### Searching among crystals of space group P-6m2 for a chosen density

The question here is which of 10 crystals of space group P-6m2 has a density of 7.900 g/cm³, to within 0.500 g/cm³. I calculated the density of the candidates one after another with AM05, using VASP 6.6.1. The table below gives the known mean atomic mass of every candidate.

| candidate | mean atomic mass (u) |
|---|---|
| Nb4MoC2N3 | 53.36 |
| Na2LiCuTe2 | 61.94 |
| LiTaNCl | 59.34 |
| Zr3Mn3Sn2 | 84.49 |
| Ni3CuSn2 | 79.51 |
| Na2LiCuSe2 | 45.73 |
| Pt4SiGe | 146.84 |
| CaPbP | 92.75 |
| TaPt4Ge | 172.32 |
| Na2LiCuS2 | 30.10 |

For crystals of space group P-6m2, previous results indicate that the density is mostly higher when the mean atomic mass is higher. This guided my selection.

I started the search with Na2LiCuS2, whose density came out as 2.808 g/cm³.

The value falls short of the target. I therefore chose a candidate with a higher mean atomic mass, namely Zr3Mn3Sn2 (84.49 u), and obtained 7.607 g/cm³.

This crystal is therefore the one I was looking for.